I want to find the biaxial strain in the (010) plane at which Mo2Te3S (Imm2) has a band gap of 0.53 eV, within 0.02 eV. For this I use r2SCAN+rVV10 in VASP. I can only run the calculation at -1, -0.5, 0, +0.5 and +1 %, so I will restrict the search to these settings.

My first calculation is at −0.5 %. It gives 0.75 eV. That is too high, and a single run does not tell me which way to go, so I try +0.5 % next. This gives 0.56 eV. Right direction, too small a step. Moving on to +1 %, I find 0.48 eV. No available setting works here. The target of 0.53 eV falls between the results of the neighbours +0.5 % and +1 %, and neither is within the tolerance. The closest is +0.5 % at 0.56 eV. Interpolating linearly, I would expect the target at roughly +0.69 %.